### Pressure needed for a chosen volume per atom in TaNb3N4 (P3m1)

The volume per atom of TaNb3N4 (P3m1) should come to 10.269 Å³, give or take 0.010 Å³. We vary the pressure and compute the volume per atom with LDA in VASP. We can only run the calculations at 0, 3, 6 and 9 GPa.

Starting at 3 GPa yields 10.357 Å³.

The current value is too high, and pressure lowers the volume per atom. We therefore try 9 GPa and get 10.190 Å³.

A straight line through the last two points gives about 6.2 GPa. The nearest available setting is 6 GPa. It yields 10.272 Å³.

This is within the tolerance, so the search ends.